Which of the crystals that contain zinc reaches a wanted formation energy

I look among 14 crystals that contain zinc for one with a formation energy of −1.111 eV/atom within 0.080 eV/atom, calculating each candidate in turn with PBEsol in VASP 6.6.1.

From earlier calculations, I already have the mean nearest-neighbour distance for every candidate:

```
candidate    structure  mean nearest-neighbour distance (Å)
Zr6ZnPd           Pm-3                                 2.78
Mg2ZnCdSe4        R-3m                                 2.71
La2ZnO4         I4/mmm                                 2.13
MgZnSnSe4          I-4                                 2.48
ZnCr3N           Pm-3m                                 2.04
ZnAu2SiS4       Pmn2_1                                 2.22
ZnSiSbP     I2_12_12_1                                 2.39
EuZnSb        P6_3/mmc                                 2.83
Mg4ZnSnO6        P-3m1                                 2.15
Mg2Zn3Te5         Imm2                                 2.66
BaZnO2            R-3m                                 1.98
ZnGeO2          Cmc2_1                                 1.90
ZnIn2O4         I4/mmm                                 1.97
MgZnS2           P-4m2                                 2.36
```

My choice was guided by earlier results for crystals that contain zinc. In these, a larger mean nearest-neighbour distance mostly comes with a higher formation energy.

For BaZnO2, the first candidate, I get −1.988 eV/atom.

The last result falls short, so I turn to MgZnS2, whose mean nearest-neighbour distance of 2.36 Å is larger. This gives −1.103 eV/atom.

So this crystal is the one I was looking for, found after two runs.